Which biaxial strain in the (010) plane gives TiGe3O8 (C2/m) a volume per atom of 9.55 Å³, within 0.02 Å³, is the question here, and calculations with PBEsol in VASP 6.6.1 settle it. Runs are available at -1, 0, +1 and +2 % and at no other settings.

Starting at 0 %, we find 9.68 Å³.

The search now has a value that is too high. Because stretching a crystal usually gives it more volume, it turns to -1 %, and this run produces 9.55 Å³.

With this result inside the tolerance, the search concludes.